Screening of crystals of space group Cm by band gap

We search 14 crystals of space group Cm for a band gap of 0.323 eV, within 0.060 eV, calculating one candidate at a time with r2SCAN+D3(BJ) in GPAW. Before these calculations, all structures had been relaxed with PBE+D3(BJ). The mean atomic mass of each candidate is already known and is listed below.

```
candidate	mean atomic mass (u)
AlGaIn4Se3S3	74
GaInSe2	86
Ga2In4Se3S3	78
In2SeS	85
Al2GaB3N6	20
Ga2TeSe	87
As2Se2S	68
Al2In4Se3S3	71
Ga5InSe4S2	70
Ga4Te3Se3	90
SnSeS	77
Ge2Se3S	69
HgSnSe2	119
Ga7InSe4S4	65
```

The choice is guided by earlier results for crystals of space group Cm, in which a higher mean atomic mass mostly coincides with a smaller band gap. Starting with Ga5InSe4S2, the result is 1.350 eV. The result exceeds the target. The next candidate therefore has a higher mean atomic mass: HgSnSe2 (119 u), which gives 0.300 eV. This crystal meets the target of 0.323 eV within the tolerance, and the search stops.